### Searching crystals of four elements for a chosen formation energy

The goal was to find, among 9 crystals of four elements, a crystal with a formation energy of -0.802 eV/atom, give or take 0.040 eV/atom. Candidates were calculated one by one with r2SCAN in VASP. The mean nearest-neighbour distance of the candidates had been calculated before, and the values appear in the table below.

| candidate | mean nearest-neighbour distance (Å) |
|---|---|
| AlW6SiC4 (P-6m2) | 2.227 |
| Sc2ZnSnN4 (Pm) | 2.056 |
| YAlGa2N4 (C2/m) | 2.065 |
| Zn3InAs2P (P-6m2) | 2.483 |
| Sn6Te2Se3S (C2/m) | 2.992 |
| Zn3Be2TeS4 (R3m) | 2.269 |
| InCuAu2Bi (P3m1) | 2.756 |
| SrCaNb2O6 (I-42m) | 2.134 |
| ZnGaInTe4 (I-4) | 2.675 |

This rule held for crystals of four elements in earlier results: those with a larger mean nearest-neighbour distance mostly had a higher formation energy. It shaped the order of the search.

InCuAu2Bi was calculated first. Its formation energy came to 0.005 eV/atom. Too high, and the search moved to a smaller mean nearest-neighbour distance, choosing Zn3InAs2P (2.483 Å), which gave -0.127 eV/atom. The value was too high, pointing to a smaller mean nearest-neighbour distance. The next candidate, Zn3Be2TeS4 with 2.269 Å, gave -0.875 eV/atom. The search ended without a match. Judging by the results so far and the rule that had guided the search, the crystal we wanted should have had a mean nearest-neighbour distance between 2.269 Å and 2.483 Å, yet none of the untried candidates fell in that range. The closest result, after three runs, was that of Zn3Be2TeS4, at -0.875 eV/atom.